## Adjusting strain along [11-20] under uniaxial stress to reach a target density for CoPtSeO (R3m)

The aim here is to find the strain along [11-20] under uniaxial stress for which CoPtSeO (R3m) has a density of 10.132 g/cm³, to within 0.010 g/cm³. Calculations were carried out with VASP 6.6.1 at the PBE level. Runs are available at -3, -1.5, 0, +1.5 and +3 % and at no other settings.

Starting at 0 %, we obtain 10.189 g/cm³. Given that stretching a crystal usually lowers its density, and that the value found so far is too high, the search continues at +1.5 %. The result there is 10.128 g/cm³. As this falls within the tolerance, the search stops, having taken two runs in total. Interpolated between the calculated settings, the exact value 10.132 g/cm³ lies at approximately +1.40 %.